# Locating a crystal with a given minimum direct gap among crystals that contain oxygen

Among 12 crystals that contain oxygen, which one has a minimum direct gap of 5.64 eV, to within 0.20 eV? Each candidate is calculated in turn with r2SCAN+D4, using VASP. Before these calculations, all structures were relaxed using r2SCAN. For every candidate, the mean atomic mass is already known and is given in the following table.

| candidate | structure | mean atomic mass (u) |
|---|---|---|
| Si2N2O | Cmc2_1 | 20 |
| AlGaCu2O4 | Imm2 | 36 |
| SiO2 | I-42d | 20 |
| LaCO | C2/m | 56 |
| LiInSi2O6 | C2/c | 27 |
| Li2SiO3 | Cmc2_1 | 15 |
| GaInO3 | P6_3/mmc | 47 |
| MgZnCd2O4 | Amm2 | 47 |
| CsLuC2O6 | C2/c | 43 |
| LaAlBi2O6 | Pmn2_1 | 68 |
| Ga2O3 | C2/m | 37 |
| Cs2O | R-3m | 94 |

Previous work on crystals that contain oxygen shows that a higher mean atomic mass mostly comes with a smaller minimum direct gap, which gives us a sensible order in which to try the candidates.

We start with CsLuC2O6. Its minimum direct gap is calculated to be 5.25 eV. This is too low, so the next candidate should have a lower mean atomic mass: Ga2O3, with 37 u. It gives 3.04 eV. The rule of thumb fails here: Ga2O3 lies further from the target than before. The mean atomic mass is not all that counts, and the search continues. Since the value is too low, we try Li2SiO3, whose mean atomic mass is lower at 15 u. The result is 6.40 eV. The value lies above the target, and the next choice is therefore LiInSi2O6, with a higher mean atomic mass of 27 u. Its result is 4.70 eV. The result is below the target, so we move to a crystal with a lower mean atomic mass. We choose Si2N2O (20 u), which gives 5.63 eV. This is the crystal we were looking for, so the search stops here.